# Screening crystals that contain barium for elastic constant C44

This entry seeks, among 10 crystals that contain barium, one with an elastic constant C44 of 128.2 GPa, within 5.0 GPa. The elastic constant C44 is calculated for one candidate at a time with PBEsol in GPAW. The table lists the formation energy for each candidate, known from earlier calculations.

| candidate | formation energy (eV/atom) |
|---|---|
| BaAg2S2 (P-3m1) | −0.90 |
| BaS (rock salt) | −2.13 |
| BaSr3 (Fm-3m) | 0.00 |
| Ba3As2S8 (P-3m1) | −1.11 |
| BaVO3 (cubic perovskite) | −2.74 |
| Ba2AuPtAs2 (P-6m2) | −0.94 |
| Ba3GeSe4 (Pm-3m) | −1.44 |
| Ba3GeS4 (Pm-3m) | −1.52 |
| BaTiO3 (cubic perovskite) | −3.18 |
| BaMgGe (half-Heusler) | −0.36 |

Within crystals that contain barium, earlier results link a higher formation energy to a lower elastic constant C44 in most cases, which guides the choice of candidates.

1. For BaSr3, the first candidate, the calculation gives 12.9 GPa.
2. The value is below the target. A candidate with a lower formation energy, BaS at −2.13 eV/atom, gives 18.5 GPa.
3. Since the result falls short of the target, BaTiO3 follows, its formation energy being lower at −3.18 eV/atom. The result is 126.1 GPa.

With this result, the crystal sought has been found, and the search stops after three runs.